The question is this. Which of 16 crystals of space group P2/m that contain nitrogen has a minimum direct gap of 0.73 eV, within 0.06 eV? The minimum direct gap is calculated for one candidate at a time, with PBEsol in VASP 6.6.1.

The formation energy of each candidate is known from earlier calculations. The values are listed below.

| candidate | formation energy (eV/atom) |
|---|---|
| Y6ScBN8 | −1.352 |
| Y5InN6 | −1.543 |
| Li4YNbN4 | −1.056 |
| Y2ScAlN4 | −1.633 |
| YAl5N6 | −1.313 |
| YSc2GaN4 | −1.450 |
| YScAl2N4 | −1.515 |
| Sc5GaN6 | −1.742 |
| Sc2AlGa3N6 | −0.944 |
| Y2ScInN4 | −1.392 |
| La4H3N3 | −1.102 |
| YSc2InN4 | −1.434 |
| Y3Sc2GaN6 | −1.535 |
| Y2ScGaN4 | −1.404 |
| ScAlIn2N4 | −0.680 |
| Al2GaInN4 | −0.596 |

Among crystals of space group P2/m that contain nitrogen, a higher formation energy mostly goes with a larger minimum direct gap. We use this to guide the search.

A first calculation, for Y5InN6, gives a minimum direct gap of 0.56 eV.

The value is too low. A higher formation energy is called for, so YSc2GaN4 comes next (−1.450 eV/atom). The result is 0.40 eV.

This result for YSc2GaN4 runs against the rule of thumb. Other factors besides the formation energy play a part. The search proceeds. As the value was below the target, YAl5N6 was calculated next, having a higher formation energy, −1.313 eV/atom. It gave 1.83 eV.

Drawing a straight line through the last two points, we expect the target at a formation energy of roughly −1.418 eV/atom. We take Y2ScGaN4 (−1.404 eV/atom), the nearest remaining. The result is 0.42 eV.

The last two results define a straight line. It reaches the target at a formation energy of about −1.384 eV/atom. Among those left, Y2ScInN4 is closest, at −1.392 eV/atom, and gives 0.71 eV.

This is the crystal we were looking for.